### Finding the right pressure for a chosen minimum optical phonon frequency in CaMg2Sb2 (P-3m1)

At which pressure does the minimum optical phonon frequency of CaMg2Sb2 (P-3m1) reach 92.92 cm⁻¹, give or take 0.80 cm⁻¹? Calculations with PBEsol in VASP can answer that. Only 0, 2, 4, 6 and 8 GPa are available as settings for the runs.

The search opens at 0 GPa, with a result of 77.49 cm⁻¹. The opening run sat at one end of the range of settings, and its value was too low. With only one direction left to explore, we move to 2 GPa, which produces 81.89 cm⁻¹. The value is heading toward the target but falls short, so we push on to 4 GPa, which gives 85.73 cm⁻¹. A straight line through the last two runs reaches the target at about 7.7 GPa. The nearest available setting is 8 GPa, which gives 92.72 cm⁻¹. That is within the tolerance, so the search ends here after four runs.